**Selecting from crystals of space group P4_2/mnm by transverse speed of sound**

The aim is to find, among 9 crystals of space group P4_2/mnm, a crystal whose transverse speed of sound is 4.5 km/s within 0.1 km/s. Each candidate is calculated in turn with PBE in VASP. From earlier calculations, the mean nearest-neighbour distance of every candidate is already known.

```
candidate  mean nearest-neighbour distance (Å)
NiF2                                      2.02
ZnO                                       1.97
GeO2                                      1.90
SiO2                                      1.78
HfO2                                      2.10
Li3AgO3                                   1.95
MnF2                                      2.12
SnO2                                      2.09
TiO2                                      1.96
```

Earlier results for crystals of space group P4_2/mnm link mean nearest-neighbour distance and transverse speed of sound: where the mean nearest-neighbour distance is larger, the transverse speed of sound is mostly lower. This rule guides the search.

First up is SiO2, with a result of 7.0 km/s. That lies above the target. Choosing a larger mean nearest-neighbour distance leads to ZnO, at 1.97 Å, which gives 2.6 km/s. The last two results, joined by a straight line, suggest a mean nearest-neighbour distance of about 1.89 Å. Among the remaining crystals, GeO2 at 1.90 Å is closest. It gives 4.5 km/s. This crystal is the one that was looked for, so the search ends here.